**Which share of Ge replaced by Si gives the target mean nearest-neighbour distance in Ge3C2 (Imm2)**

Runs in UPET with PET-OMat-S are used to find the share of Ge replaced by Si at which the mean nearest-neighbour distance of Ge3C2 (Imm2) comes to 1.960 Å, to within 0.002 Å. The choice is restricted to 0, 16.7, 66.7, 83.3 and 100 %.

The first run, at 16.7 %, gives 2.020 Å.

That is too high, and one run does not show which way to go. A second run at 83.3 % gives 1.953 Å.

The results at 16.7 % and 83.3 % bracket the target. At 66.7 %, between them, the value is 1.959 Å.

This is close enough, and the search ends.

By interpolation, the setting for exactly 1.960 Å is about 65.9 %.

Table of runs, in order of calculation.

```
share replaced (%)  mean nearest-neighbour distance (Å)
16.7                                              2.020
83.3                                              1.953
66.7                                              1.959
```